Step by step: matching a target shear modulus among crystals of the Cu3Au type

We have 13 crystals of the Cu3Au type, and we want to find one with a shear modulus of 38.99 GPa, within 2.00 GPa. The shear modulus is calculated with CHGNet 0.3.0 in the chgnet package, one candidate at a time.

The following table gives one value per candidate: its mean nearest-neighbour distance, as found in earlier calculations.

```
candidate  mean nearest-neighbour distance (Å)
NbCo3                                     2.58
LuMg3                                     3.26
NbIr3                                     2.78
LuIn3                                     3.26
Pt3Sn                                     2.87
Au3Pt                                     2.91
GdIn3                                     3.31
Cu3Pd                                     2.63
Fe3Sn                                     2.70
FeNi3                                     2.49
LaIn3                                     3.39
ZnPt3                                     2.78
NbRh3                                     2.76
```

Let us use what is already known about crystals of the Cu3Au type. For these crystals, earlier results show that a larger mean nearest-neighbour distance mostly comes with a lower shear modulus, and this helps us decide which candidate to try. To begin, we calculate Pt3Sn and obtain a shear modulus of 13.39 GPa. Since the value is too low, a crystal with a smaller mean nearest-neighbour distance is chosen next. This is FeNi3, with 2.49 Å, and it gives 39.93 GPa. That is within the tolerance, which means we have found the crystal we wanted.